## Selecting from crystals that contain indium by their estimated Vickers hardnesses

Among 9 crystals that contain indium, we look for one whose estimated Vickers hardness comes to 4.1 GPa, allowing 0.4 GPa. The estimated Vickers hardness is obtained with PET-MAD-S 1.6+D3(BJ) in UPET, candidate by candidate.

The table that follows lists the bulk modulus of each candidate, taken from earlier calculations.

```
candidate              bulk modulus (GPa)
Ga3InSb4 (P-43m)                    47.91
GaIn3P4 (P-43m)                     70.15
GaIn5Sb6 (P-4m2)                    45.32
Ga3In2N5 (I-4m2)                   170.27
GaIn2As2P (P-4m2)                   63.40
Ga3In3Sb2As2P2 (Pmm2)               58.99
In3SbAsP (Pm)                       55.40
AlGaIn3Sb5 (Cm)                     46.38
Al4GaInN6 (P1)                     193.92
```

Previous results for crystals that contain indium indicate that a higher bulk modulus mostly comes with a higher estimated Vickers hardness. Candidates are chosen with this in mind.

For GaIn3P4, the first candidate, the calculation gives 5.3 GPa. Since the value exceeds the target, the search moves to In3SbAsP, whose bulk modulus of 55.40 GPa is lower. Its result is 3.7 GPa. With 3.7 GPa, In3SbAsP reaches the target of 4.1 GPa within the tolerance. The search took two runs.